Search over biaxial strain in the (11-20) plane for a wanted minimum direct gap of VInC2 (R3m)

What biaxial strain in the (11-20) plane brings the minimum direct gap of VInC2 (R3m) to 1.106 eV, within 0.010 eV? This was settled by calculations with rSCAN, using VASP. The calculations were done on structures that had previously been relaxed with PBEsol. No runs can be made at settings other than 0, +1.5, +3 and +4.5 %.

At 0 %, the first run gave 1.365 eV. Since the first run already used an extreme setting and its value came out too high, the search could only continue in one direction. The next run was made at +1.5 %, which gave 1.364 eV. The direction was right but the step too short, so the search went on to +3 %, which gave 1.286 eV. This moved toward the target but not far enough, and the next run was made further on, at +4.5 %. It gave 1.110 eV. This agrees with the target of 1.106 eV within the tolerance. In total, four runs were made.